**Selecting from crystals of four elements by minimum direct gap**

Using LAK in VASP, we calculate the minimum direct gap of one candidate after another from 12 crystals of four elements until one comes within 0.10 eV of 4.83 eV. The geometries were not relaxed with the method used here but beforehand with PBEsol. The mean atomic mass is already known for every candidate and is listed in the table below.

```
candidate,structure,mean atomic mass (u)
BaSrTi2O6,P4/mmm,42
SiGePb2O8,P-4m2,54
Mg3Zn5SeS7,P3m1,44
Mg4ZrHfO8,C2/m,35
VInGeC,R3m,63
GaIn3Cd2O8,R-3m,55
Al3Ga2Sb2As3,R3m,69
ZnCdHgSe3,Imm2,103
B3BiSbAs,P3m1,73
Al4SbAs2P,Amm2,51
LuYAl2O6,P4/mmm,41
Ga2Tl2Te3Se,Fmm2,126
```

Since earlier results for crystals of four elements show the minimum direct gap mostly to be smaller when the mean atomic mass is higher, the candidates are chosen with this in mind. Starting with ZnCdHgSe3, we obtain a minimum direct gap of 0.90 eV. That is too low, so the next candidate is a crystal with a lower mean atomic mass: Mg4ZrHfO8, whose mean atomic mass is 35 u. It gives 4.77 eV. This crystal meets the requirement, and the search is complete.